**Finding the strain along [100] under uniaxial stress at which SnSiO4 (P2) reaches a given band gap**

Search for the strain along [100] under uniaxial stress that brings the band gap of SnSiO4 (P2) to 2.293 eV, within 0.007 eV, using PBE+D3(BJ) calculations in VASP. These calculations use geometries relaxed earlier with PBEsol. We are restricted to -1.5, 0, +1.5 and +3 %. Any other setting cannot be run.

Run 1, at 0 %, gives 2.255 eV. Too low so far, and one run does not show which way to move. Second run at +3 %: 2.146 eV. A straight line through the last two runs reaches the target at about -1.0 %. Nearest available setting is -1.5 %, which gives 2.295 eV. That meets the target of 2.293 eV within tolerance. No further runs needed.